In search of the right biaxial strain in the (001) plane: the volume per atom of NiCu7 (Fm-3m)

Using EAM in LAMMPS, I looked for the biaxial strain in the (001) plane at which the volume per atom of NiCu7 (Fm-3m) equals 11.66 Å³ to within 0.01 Å³. Only the following settings could be computed: -2.4, -1.6, -0.8 and 0 %.

The first calculation, at 0 %, comes out at 11.72 Å³. So far the value was too high. It is well established that stretching a crystal usually gives it more volume, so the next setting to try was -1.6 %, and it gave 11.60 Å³. The linear estimate from the last two runs is about -0.80 %. The nearest setting I can use is -0.8 %, which gives 11.66 Å³. Since this is within the tolerance, there was no need for another run.

For completeness, here are all the runs described above, in the order I made them.

\begin{tabular}{lr}
\hline
strain (\%) & volume per atom (Å³) \\
\hline
0 & 11.72 \\
-1.6 & 11.60 \\
-0.8 & 11.66 \\
\hline
\end{tabular}